At which strain along [010] under uniaxial stress does the maximum zone-centre phonon frequency without LO shift of FeTe2 (Pnnm) come to 256.17 cm⁻¹, within 0.40 cm⁻¹? This was determined from PET-OMat-S calculations in UPET. Apart from -2, -1, 0, +1 and +2 %, no settings are accessible to the runs.

A first calculation was made at +2 %, giving 253.91 cm⁻¹.

0 % was taken next, giving 257.32 cm⁻¹. This follows because the first run, made at an extreme setting, was too low, so only settings on one side were left.

The linear estimate based on the last two points is about +0.7 %. Since +1 % is the nearest setting that can be used, it was run next and yields 256.22 cm⁻¹.

The target of 256.17 cm⁻¹ is thus met within tolerance, and the search stops here.